Searching over the strain along [100] under uniaxial stress for a target volume per atom in TaNbMo2 (P2/m)

We wish to determine the strain along [100] under uniaxial stress that brings the volume per atom of TaNbMo2 (P2/m) to 16.490 Å³, to within 0.008 Å³. The calculations are made in VASP 6.6.1 with PBEsol. The available settings are limited to 0, +1.2, +2.4 and +3.6 %, and the answer must be sought among these.

We begin at +1.2 % and obtain 16.370 Å³. The value so far is too low. We know that stretching a crystal usually gives it more volume, so the next setting to try is +2.4 %. It gives 16.423 Å³. A linear estimate from the last two runs places the target near +3.9 %. The closest setting we can use is +3.6 %, and there the result is 16.484 Å³. This is within the tolerance of the target, so the search ends here after three runs.